**The pressure that gives SrSnO3 (Imma) a chosen lattice parameter a**

The target is a lattice parameter a of 5.688 Å for SrSnO3 (Imma), within 0.006 Å. The setting to vary is pressure. Each run uses rigid-ion Morse in LAMMPS 22 Jul 2025. The settings at which a calculation may be performed are restricted to 0, 2.5, 5, 7.5 and 10 GPa.

The first result is 5.747 Å. It comes from the run at 0 GPa. So far the result was too high. It is known that pressure usually shortens the lattice parameters. That pointed to 2.5 GPa as the next setting. The run gave 5.716 Å. A linear estimate puts the target near 4.8 GPa. The nearest setting available is 5 GPa. There the result is 5.687 Å. The target is met within the tolerance. That ends the search after three runs.